Here is how I searched 12 crystals of space group Cmcm for a band gap of 2.3 eV, within 0.3 eV. The runs used HSE06@PBE in GPAW 26.7.0, one candidate at a time. I didn't relax the structures with the method used here. They had been relaxed with PBE beforehand. For guidance I used the mean atomic mass, which is known for all of them:

| candidate | mean atomic mass (u) |
|---|---|
| Ta3N5 | 76.6 |
| SrLi2Nb2O7 | 33.3 |
| Li4GeS4 | 25.4 |
| CsYCdTe3 | 119.5 |
| Y3NbO7 | 42.9 |
| MgSO4 | 20.1 |
| Si | 28.1 |
| Y3TaO7 | 50.9 |
| LiClO4 | 17.7 |
| Na2AuSb | 91.2 |
| LiNbO3 | 29.6 |
| SrHgTeO | 108.0 |

Among crystals of space group Cmcm, a higher mean atomic mass mostly goes with a smaller band gap. That guides the choice here.

LiClO4 came first, with a result of 8.0 eV. The result was above the target. So I went to a higher mean atomic mass and chose SrHgTeO (108.0 u). That gave 0.7 eV. From the last two results, a linear estimate suggests a mean atomic mass of about 88.2 u. So I ran Na2AuSb, whose mean atomic mass of 91.2 u is closest. That gave 0.7 eV. That falls short. A crystal with a lower mean atomic mass should help, so I ran Ta3N5, whose mean atomic mass is 76.6 u. It gave 2.4 eV. This one fits, so I stopped here.